I am searching 10 crystals that contain tellurium for an elastic constant C13 of 21.41 GPa, within 1.00 GPa, calculating one candidate at a time with LDA in VASP 6.6.1.

I collected the formation energy of the candidates from earlier calculations:

```
candidate           formation energy (eV/atom)
Li5AlTeN2 (P4/mmm)                       -0.74
Li5GaTeN2 (P4/mmm)                       -0.62
Zn3Te2Se (I-4m2)                         -0.46
ZnHg3Te4 (P-4m2)                         -0.19
ZnCdTe2 (P-4m2)                          -0.36
CdTe (wurtzite)                          -0.35
CsYTe2 (R-3m)                            -1.43
Li5ScTeN2 (P4/mmm)                       -0.89
Li5InTeN2 (P4/mmm)                       -0.54
CdPbTeSe (R3m)                           -0.38
```

Previous results for crystals that contain tellurium link a higher formation energy with a higher elastic constant C13 in most cases, and I choose the next candidate with that in mind. The first candidate is ZnCdTe2, and its elastic constant C13 comes out as 42.57 GPa. The result is above the target, so I picked Li5ScTeN2, with a lower formation energy of -0.89 eV/atom. Result: 18.62 GPa. The linear estimate from the last two results is a formation energy of about -0.83 eV/atom. The closest remaining candidate is Li5AlTeN2, at -0.74 eV/atom, which gives 21.38 GPa. Close enough to 21.41 GPa. This is the one.